Which of 11 crystals of space group R3m that contain carbon reaches a minimum direct gap of 0.349 eV, within 0.060 eV, is settled by calculation. With PBE in VASP, the candidates are treated one at a time. The table below gives the mean atomic mass of each candidate, which is known beforehand.

| candidate | mean atomic mass (u) |
|---|---|
| ZrHfC2 | 73 |
| Na4PbTeC | 63 |
| ZrSi6C7 | 25 |
| Si3SnC4 | 31 |
| VAlC2 | 25 |
| Si6GeC7 | 23 |
| VInC2 | 47 |
| VTlC2 | 70 |
| HfC | 95 |
| VGaC2 | 36 |
| Sc2CO | 29 |

The choice is guided by what earlier results show for crystals of space group R3m that contain carbon: a higher mean atomic mass usually comes with a smaller minimum direct gap.

For VTlC2, the first candidate, the calculation gives a minimum direct gap of 0.642 eV.

Too high. Following the rule of thumb, we choose ZrHfC2, whose mean atomic mass of 73 u is higher, and find 0.386 eV.

The search ends with ZrHfC2, whose value of 0.386 eV is close enough to 0.349 eV. It took two runs.